# Finding the pressure that gives Al2Ga6TeSe7 (P3m1) a chosen minimum direct gap

We ask at which pressure the minimum direct gap of Al2Ga6TeSe7 (P3m1) reaches 1.19 eV within 0.02 eV, and answer this with r2SCAN calculations in GPAW 26.7.0. All crystal structures are relaxed beforehand with r2SCAN+D3(BJ). We compute this quantity only at 0, 2, 4 and 8 GPa.

We start at 0 GPa and obtain 1.09 eV.

Because the first run sits at an extreme setting and its value falls short of the target, every remaining candidate lies on one side. The next run uses 2 GPa and yields 1.19 eV.

With this value inside the tolerance around the target of 1.19 eV, the search concludes.